# Adjusting pressure to reach a target mean nearest-neighbour distance in ZrCo2Si2 (I4/mmm)

Calculations at the LDA level in GPAW 26.7.0 are used here to find at which pressure the mean nearest-neighbour distance of ZrCo2Si2 (I4/mmm) equals 2.292 Å, within 0.003 Å. At present, the calculations can be carried out at 0, 5, 10, 15 and 20 GPa only.

A first run at 0 GPa comes out at 2.335 Å.
The value so far is too high. Because pressure usually brings the atoms closer together, the next run uses 5 GPa, which gives 2.319 Å.
Next, 15 GPa is chosen as the setting nearest to 13.4 GPa, where a straight line through the last two runs meets the target. It gives 2.291 Å.
The search is complete after three runs, since the value meets the tolerance.

In the table that follows, each run described so far is listed in the order in which it was made.

| pressure (GPa) | mean nearest-neighbour distance (Å) |
|---|---|
| 0 | 2.335 |
| 5 | 2.319 |
| 15 | 2.291 |